## Selecting one of the antimony-doped crystals that contain selenium by substitution energy

Which of 12 antimony-doped crystals that contain selenium has a substitution energy of 0.78 eV, within 0.10 eV? I calculated the substitution energy with PBEsol in VASP, one candidate at a time.

Earlier calculations give the change in volume per atom of all candidates, as listed below.

| candidate | crystal structure | defect | change in volume (%) |
|---|---|---|---|
| Ca4Te3Se | Pm-3m | Sb-doped, cell of 32 atoms | 1.11 |
| ZnCd2HgSe3S | Pm | Sb-doped, cell of 32 atoms | 0.79 |
| MgSe | rock salt | Sb-doped, cell of 32 atoms | 1.87 |
| Zn4CdSe4S | R3m | Sb-doped, cell of 30 atoms | 2.77 |
| Sn3TeSe2 | P-3m1 | Sb-doped, cell of 24 atoms | -0.84 |
| La2SeO2 | P-3m1 | Sb-doped, cell of 30 atoms | 1.77 |
| Cd3TeSe2 | P2_1 | Sb-doped, cell of 24 atoms | 1.41 |
| Cu3AsSe4 | I-42m | Sb-doped, cell of 32 atoms | 1.35 |
| BeSe | zinc blende | Sb-doped, cell of 54 atoms | 1.07 |
| Mg3TeSeS | P3m1 | Sb-doped, cell of 24 atoms | 1.97 |
| MgZnSeS | P3m1 | Sb-doped, cell of 36 atoms | 1.34 |
| SnSeS | Imma | Sb-doped, cell of 24 atoms | -0.42 |

Among antimony-doped crystals that contain selenium, earlier results show that those with a larger change in volume per atom mostly have a higher substitution energy. I used this to guide the choice.

For the first candidate, Sb-doped La2SeO2, the substitution energy is 3.54 eV.

That is too high, so I turned next to a crystal with a smaller change in volume per atom: Sb-doped SnSeS, whose change in volume per atom is -0.42 %. It gives 0.75 eV.

This is the crystal sought, with a value that matches 0.78 eV within the tolerance.